Selection of crystals that contain lanthanum by formation energy

Among 16 crystals that contain lanthanum, a crystal with a formation energy of -2.1345 eV/atom within 0.1000 eV/atom is sought. The formation energy is obtained for one candidate after another from r2SCAN calculations in VASP 6.6.1.

The candidates and their volume per atom, as obtained in earlier calculations, are listed in the table below.

```
candidate,structure,volume per atom (Å³)
LaAl2FeO6,Fm-3m,10.2
Sr3LaBi2,Immm,38.4
La2Pd4As3P,Amm2,19.1
La2GaBiBr3,P4/mmm,34.0
La2TiFeO6,Fm-3m,12.1
LaLuAl2O6,Pm,12.1
LaInAu2O4,C2/m,17.2
LaCuPt4,Cmmm,18.0
LiLaHfTiO6,F-43m,12.5
La2MgO4,I4/mmm,13.5
LaScTaNbO8,I-4,12.5
LaTaPb2O6,P4/mmm,16.2
LaTiAl2O6,P-3m1,11.6
LaN2,I4/mmm,14.4
LiLaSb2O7,I-4m2,13.6
LaLuTaNbO8,P2,12.9
```

Earlier results for crystals that contain lanthanum show that those with a larger volume per atom mostly have a higher formation energy. This guides the choice of the next candidate.

A first calculation, for La2TiFeO6, gives -3.1899 eV/atom.

Since the result falls short of the target, the next candidate should have a larger volume per atom. This is La2Pd4As3P (19.1 Å³), which gives -1.0258 eV/atom.

Using a linear estimate from the last two results, the target corresponds to a volume per atom of about 15.5 Å³. LaTaPb2O6 is closest with 16.2 Å³, and its calculation yields -2.1698 eV/atom.

This is the crystal in question, and no further candidates are examined.